Take PbAs2S4 (Pnma). Which pressure gives it a lattice parameter c of 18.51 Å, to within 0.05 Å? We'll find out by running PBE in GPAW. Runs are possible at 0, 2, 4 and 8 GPa. That's the full list.

Start with 2 GPa. It comes out at 18.10 Å.

Our value is too low. Because pressure usually shortens the lattice parameters, the next step is 0 GPa. It gives 18.53 Å. That is within the tolerance. We stop here.